Which of the crystals of space group P4/nmm that contain nitrogen reaches a given product of resistivity and mean free path

Using r2SCAN in the unnamed plane-wave code, we work through 8 crystals of space group P4/nmm that contain nitrogen, one at a time, in search of a product of resistivity and mean free path of 9.59 ×10⁻¹⁶ Ω m² within 0.40 ×10⁻¹⁶ Ω m². Earlier calculations give the volume per atom of each candidate, as the following table lists.

```
candidate  volume per atom (Å³)
CaGaN                     15.86
ZrTaN                     14.46
RuMoN                     11.43
TiTaN                     12.59
RuWN                      11.50
HfNbN                     14.05
TaNbN                     13.09
TaRuN                     11.94
```

Among crystals of space group P4/nmm that contain nitrogen, a larger volume per atom mostly goes with a larger product of resistivity and mean free path, according to earlier results. The search uses this to pick the next candidate.

The search starts at ZrTaN, whose product of resistivity and mean free path is 11.30 ×10⁻¹⁶ Ω m².

To bring the result down, we take a crystal with a smaller volume per atom, namely HfNbN at 14.05 Å³. Its result is 12.44 ×10⁻¹⁶ Ω m².

Contrary to the rule of thumb, HfNbN takes the result further from the target, which shows that the volume per atom is not all that counts. Since the result is too high, the next candidate has a smaller volume per atom. We choose TaNbN (13.09 Å³) and obtain 9.67 ×10⁻¹⁶ Ω m².

The calculation for TaNbN gives 9.67 ×10⁻¹⁶ Ω m², which meets the target. The search takes three runs.